The search covers 10 films with (110) faces. Target: an electron affinity of 1.1 eV, tolerance 0.1 eV. Each candidate is calculated separately with LDA in GPAW. Band gap for each candidate, from earlier calculations:

| candidate | crystal structure | film | band gap (eV) |
|---|---|---|---|
| Pb2SeS(110) | P4/mmm | 8.9 Å | 0.52 |
| CsCl(110) | CsCl type | 14.0 Å | 4.56 |
| ZrSiO4(110) | I4_1/amd | 4.6 Å | 4.00 |
| SrF2(110) | fluorite | 6.0 Å | 5.46 |
| ZrO2(110) | I4_1/amd | 7.0 Å | 3.28 |
| Ta2O5(110) | Cmmm | 11.0 Å | 2.33 |
| AlSb(110) | zinc blende | 19.5 Å | 0.59 |
| SiGe(110) | zinc blende | 5.9 Å, H-capped | 1.42 |
| ZnSnP2(110) | I-42d | 3.9 Å | 1.04 |
| CdF2(110) | fluorite | 7.5 Å | 2.92 |

Earlier results for films with (110) faces show that a larger band gap mostly goes with a smaller electron affinity. This guides the choice among films with (110) faces.

Candidate 1: ZrO2(110). Result: 2.9 eV. The result is above the target, so the next candidate has a larger band gap: SrF2(110), at 5.46 eV. It gives 1.1 eV. Result accepted: SrF2(110), with 1.1 eV. This meets the target of 1.1 eV after two runs.